Target: a mean nearest-neighbour distance of 2.337 Å for ZnS (wurtzite), within 0.001 Å. The shear strain between [1-100] and [0001] is varied, and each run is calculated with Stillinger-Weber in LAMMPS. The available settings are limited to 0, +2.25, +4.5 and +6.75 %.

The run at 0 % comes first and gives 2.341 Å. With the value of the first run too high at the extreme setting, the search can proceed in one direction only. It continues with +2.25 %, giving 2.337 Å. The result is within tolerance, which ends the search after two runs.